# Finding the right share of In replaced by Al for a target Young's modulus in InAs (zinc blende)

For InAs (zinc blende), I searched for the share of In replaced by Al that sets its Young's modulus to 81.2 GPa, within 1.0 GPa, using PBEsol in VASP 6.6.1. The settings available to me were limited to 25, 50, 75 and 100 %.

I began with 100 %, which gives 100.0 GPa.

At the edge of the available range, the first setting gives a value above the target. The search is thus restricted to one side. Setting 75 % is tried next and yields 90.7 GPa.

Drawing a straight line through the last two results, I expect the target near 49 %. I ran the closest available setting, 50 %, and got 81.9 GPa.

This falls within the tolerance, and I stopped there.